This search goes through 12 crystals of three elements to find a maximum zone-centre phonon frequency without LO shift of 354 cm⁻¹, within 10 cm⁻¹. We calculate the maximum zone-centre phonon frequency without LO shift with PBEsol in VASP for one crystal at a time. We know the mean nearest-neighbour distance of each candidate from earlier calculations, and the table shows these values.

| candidate | mean nearest-neighbour distance (Å) |
|---|---|
| NaCuS (P4/nmm) | 2.5517 |
| Ti2InW (P4/mmm) | 2.7578 |
| CdPb2Te3 (P-3m1) | 3.1154 |
| Mn2SeS (R-3m) | 2.5378 |
| TaW2Mo3 (P4/mmm) | 2.7279 |
| TaNb4N5 (P-6m2) | 2.2140 |
| AlCuSe2 (I-42d) | 2.3982 |
| ZrHfN2 (P-6m2) | 2.2565 |
| In6AsP5 (Cm) | 2.5510 |
| HfVN2 (P4/mmm) | 2.1627 |
| Ta2Al3Cu (R-3m) | 2.6031 |
| CoNiB (Fmmm) | 2.0972 |

Earlier results for crystals of three elements show that those with a larger mean nearest-neighbour distance mostly have a lower maximum zone-centre phonon frequency without LO shift, and this guides the choice of the next candidate.

For NaCuS, the first candidate, the calculated maximum zone-centre phonon frequency without LO shift is 269 cm⁻¹.

The result lies below the target. We therefore turn to AlCuSe2, whose mean nearest-neighbour distance of 2.3982 Å is smaller, and obtain 360 cm⁻¹.

With this result, the search has found the crystal it needs.